Choice of share of Sn replaced by Si for a target mean nearest-neighbour distance of SnO2 (rutile)

Target: a mean nearest-neighbour distance of 1.865 Å for SnO2 (rutile), within 0.020 Å. The share of Sn replaced by Si is varied, and each run is calculated with SCAN in VASP. Runs can be made at 0, 25, 50, 75 and 100 % and at no other settings.

The first run, at 0 %, gives 2.061 Å. With the value of the first run too high at the extreme setting, the search can proceed in one direction only. It continues with 25 %, giving 1.898 Å.

The last step went the right way but not far enough, so 50 % is next. It gives 1.806 Å. With the target of 1.865 Å falling between the results for the neighbouring settings 25 % and 50 %, and neither within tolerance, the search ends without a match. The best available setting is 25 %, giving 1.898 Å. The target would be reached at about 34 % on a straight line between the two.